We look for the biaxial strain in the (0001) plane that brings the band gap of Mg2Zn3Hg3S8 (P3m1) to 0.585 eV (tolerance 0.006 eV), calculating with PBE in SIESTA. Only a fixed set of settings can be run here: -2, -1, 0, +1 and +2 %.

The search begins at 0 %, with a result of 0.559 eV.

That falls short of the target. A second run at +2 % should show the direction, and it gives 0.599 eV.

A linear estimate from the last two points puts the target near +1.3 %. We run the closest available setting, +1 %, and get 0.584 eV.

Good enough. The search is finished.